The task is to find the number of layers at which CrTe2 (P-3m1) has a density of states near the Fermi level of 0.527 states/eV per atom, within 0.004 states/eV per atom, using vdW-DF-C09 in SIESTA. The geometries used here had been relaxed with rev-vdW-DF2. Calculations are available only at the following settings: 1, 2, 3 and 5 layers.

The run at 3 layers comes first and gives 0.543 states/eV per atom. The value is too high. With only one run the direction is unknown, so a second run follows at 1 layer, giving 0.613 states/eV per atom. The last step went the wrong way, so the next run is on the other side, at 5 layers. It gives 0.529 states/eV per atom. The target of 0.527 states/eV per atom is thus met within the tolerance, and the search stops here.

The runs described above are listed below in the order in which they were made.

| layers | DOS within 0.2 eV of the Fermi level (states/eV per atom) |
|---|---|
| 3 | 0.543 |
| 1 | 0.613 |
| 5 | 0.529 |